Mean nearest-neighbour distance of TaMo3Se3S5 (P3m1) as a function of biaxial strain in the (0001) plane

For TaMo3Se3S5 (P3m1), we searched for the biaxial strain in the (0001) plane at which the mean nearest-neighbour distance equals 2.4928 Å to within 0.0010 Å, using rev-vdW-DF2 as implemented in VASP 6.6.1. Runs could be performed only at 0, +1, +2 and +3 %.

At 0 %, the first calculation yields 2.4704 Å.

Our value is too low. We know that stretching a crystal usually moves its atoms apart, so the next setting to try is +2 %, and it yields 2.4847 Å.

Fitting a straight line to the last two points gives an estimate of about +3.1 %. The next run is at the nearest available setting, +3 %, and gives 2.4928 Å.

This value is close enough to the target of 2.4928 Å, and no further runs are needed.

Each run mentioned in the text appears in the table below, arranged in the order of calculation.

| strain (%) | mean nearest-neighbour distance (Å) |
|---|---|
| 0 | 2.4704 |
| 2 | 2.4847 |
| 3 | 2.4928 |